Among 11 crystals that contain sulfur, we look for a longitudinal speed of sound of 2.9 km/s within 0.1 km/s, computing each candidate with PBEsol in VASP 6.6.1. The following table gives the known mean atomic mass of each candidate:

<table>
<tr><th>candidate</th><th>mean atomic mass (u)</th></tr>
<tr><td>PdPtSe2S2 (P2_1/c)</td><td>87.26</td></tr>
<tr><td>CsLuS2 (R-3m)</td><td>93.00</td></tr>
<tr><td>Be4TeS3 (P-43m)</td><td>32.48</td></tr>
<tr><td>LiNbAg2S4 (P-42m)</td><td>55.48</td></tr>
<tr><td>MgZnS2 (P3m1)</td><td>38.45</td></tr>
<tr><td>ZnCd2SeS2 (P3m1)</td><td>72.22</td></tr>
<tr><td>InTlS2 (I4/mcm)</td><td>95.83</td></tr>
<tr><td>Zn4HgS5 (R3m)</td><td>62.24</td></tr>
<tr><td>Mg6SeS5 (P-62m)</td><td>32.09</td></tr>
<tr><td>AlInS2 (Pmn2_1)</td><td>51.48</td></tr>
<tr><td>ZrS2 (Fd-3m)</td><td>51.78</td></tr>
</table>

Among crystals that contain sulfur, a higher mean atomic mass has mostly gone together with a lower longitudinal speed of sound in earlier results, and the search makes use of this.

1. The first candidate is ZrS2, and its longitudinal speed of sound comes out as 4.6 km/s.
2. The result lies above the target. We move to a higher mean atomic mass and choose ZnCd2SeS2 (72.22 u), which yields 4.2 km/s.
3. Since the result is too high, we go to a higher mean atomic mass: CsLuS2, at 93.00 u, gives 3.9 km/s.
4. Too high. Next comes InTlS2, with a higher mean atomic mass of 95.83 u. We obtain 2.9 km/s.

This crystal is the one the search looks for, and the search ends after four runs.